Finding a crystal with the wanted band gap among crystals of four elements

This page follows a search among 15 crystals of four elements for a band gap of 0.86 eV, within 0.20 eV. Each candidate gets its own mBJ calculation in VASP. The crystal structures used here are relaxed beforehand with r2SCAN.

For each candidate we already know the mean atomic mass, as listed below.

| candidate | structure | mean atomic mass (u) |
|---|---|---|
| BaSr2Hf3O9 | P4/mmm | 66.1 |
| Na2MgSiO4 | Pc | 20.3 |
| ZrIn2PbO6 | R32 | 62.4 |
| Ti2SnPbO6 | Amm2 | 51.8 |
| Zn4TeSeS2 | Pm | 66.5 |
| YScGa2N4 | P4mm | 41.2 |
| Ga5InSb4As2 | Cm | 91.7 |
| Al3CuAs2S2 | P-4m2 | 44.8 |
| Cr4CdCoO8 | F-43m | 36.2 |
| LuYAl2O6 | P-3m1 | 41.4 |
| Y2Sc3In3N8 | Pm | 48.1 |
| AlGa2InSb4 | Pmm2 | 96.0 |
| Ca10ZnCdO12 | C2/m | 32.1 |
| CsLuTi2O6 | Amm2 | 50.0 |
| CaCdBi4O12 | Pm | 65.6 |

Among crystals of four elements, a higher mean atomic mass mostly goes with a smaller band gap, according to earlier results. This guides which candidate we try.

First comes BaSr2Hf3O9, with a result of 5.15 eV. This is too high, so we move to a crystal with a higher mean atomic mass: AlGa2InSb4, with 96.0 u. It gives 0.84 eV. The search ends with AlGa2InSb4, which gives 0.84 eV.